Targeting a given mean nearest-neighbour distance within crystals that contain oxygen

The search covers 10 crystals that contain oxygen, looking for a mean nearest-neighbour distance of 1.9695 Å with a tolerance of 0.0100 Å. Each candidate is calculated separately with r2SCAN in VASP.

The search can draw on the mean atomic mass, which is known for every candidate:

```
candidate           mean atomic mass (u)
V2Si2O7 (Fd-3m)                    24.55
NaSn2BiO6 (P4/mmm)                 56.54
Ti4Pb2Cl2O9 (C2/m)                 48.28
SnSiO4 (Pmn2_1)                    35.13
SrCrO2 (P4/mmm)                    42.90
TiV3O8 (Cm)                        27.39
BaZr2PbO6 (P4mm)                   62.30
Sr3Si6N2O12 (P-3)                  28.32
MnFeO3 (R3c)                       31.76
CdPdO2 (P4/mmm)                    62.71
```

Within crystals that contain oxygen, those with a higher mean atomic mass have mostly shown a larger mean nearest-neighbour distance in earlier results, and the selection follows this rule. For Sr3Si6N2O12, the first candidate, the result is 1.7571 Å. A value that is too low calls for a higher mean atomic mass, so Ti4Pb2Cl2O9, whose mean atomic mass is 48.28 u, is calculated next, giving 2.0471 Å. From a linear estimate, the target should correspond to a mean atomic mass of about 42.94 u. Next is SrCrO2, whose mean atomic mass of 42.90 u is nearest to that, giving 2.1524 Å. Against the rule of thumb, the value for SrCrO2 is further from the target than before. The mean atomic mass is therefore not all that counts, and further candidates follow. The next candidate, MnFeO3, has a lower mean atomic mass of 31.76 u, chosen because the last result was too high. Its result is 1.9688 Å. This crystal is the one sought, which ends the search after four runs.